We ask at which share of Si replaced by C the lattice parameter a of Si (diamond) reaches 3.54 Å within 0.09 Å, and answer this with PET-OMAD-S calculations in UPET. We compute this quantity only at 0, 62.5, 87.5 and 100 %.

A first calculation at 62.5 % gives 4.18 Å.
Being too high, this result needs a second run to indicate the direction. At 100 %, we obtain 3.55 Å.
The result meets the tolerance, and no further runs are needed.